### Screening point defects in crystals that contain arsenic for a target value of change in volume per atom

The task is to find one of 14 point defects in crystals that contain arsenic whose change in volume per atom is -3.58 %, within 0.20 %. The change in volume per atom is obtained from calculations with PET-MAD-S 1.6 in UPET, made for a single candidate at a time.

For each of the candidates, the distance to the site's neighbours has been determined in previous calculations. The values are as follows.

| candidate | crystal structure | defect | mean distance to neighbours (Å) |
|---|---|---|---|
| BaCu6As2 | P4/mmm | 25% Ge | 2.4318 |
| Y2AsBr3 | P4/mmm | Se-doped, cell of 24 atoms | 2.9635 |
| In6Sb5As | P3m1 | 6.67% Sn | 2.7660 |
| Al4AsP3 | Amm2 | Mg-doped, −1.2% biaxial strain in the (001) plane, cell of 32 atoms | 2.4925 |
| AlGaBAs3 | P3m1 | Zn-doped, cell of 36 atoms | 2.3698 |
| ZnSnAs2 | R3m | 12.5% Se | 2.5941 |
| In4SbAs2P | P3m1 | Se-doped, cell of 32 atoms | 2.7905 |
| Ga3In3As4P2 | C222 | N-doped, cell of 24 atoms | 2.1687 |
| In3AsPN | P3m1 | C-doped, cell of 24 atoms | 2.1865 |
| Al2BAs3 | P3m1 | Ge-doped, cell of 24 atoms | 2.0467 |
| Al3Ga2SbAs4 | R3m | Zn-doped, cell of 40 atoms | 2.4562 |
| GaIn2AsP2 | P3m1 | 16.7% Si | 2.4582 |
| Al3Ga4As7 | Cm | Ge-doped, cell of 28 atoms | 2.4666 |
| Cu3AsS4 | I-42m | Ge-doped, cell of 32 atoms | 2.2502 |

Previous calculations on point defects in crystals that contain arsenic indicate that the change in volume per atom is mostly larger where the distance to the site's neighbours is larger. This relation, limited to point defects in crystals that contain arsenic, is used to choose the next candidate.

1. The first candidate is Ge-doped Al3Ga4As7, whose change in volume per atom comes out as 0.32 %.
2. This is too high, so a crystal with a smaller distance to the site's neighbours comes next: N-doped Ga3In3As4P2, whose distance to the site's neighbours is 2.1687 Å. It gives -4.11 %.
3. On a linear estimate from the last two results, the target corresponds to a distance to the site's neighbours of roughly 2.2043 Å. The closest remaining candidate is C-doped In3AsPN, at 2.1865 Å, which yields -3.72 %.

This meets the target -3.58 % within the tolerance, and the search among the crystals concludes after three runs.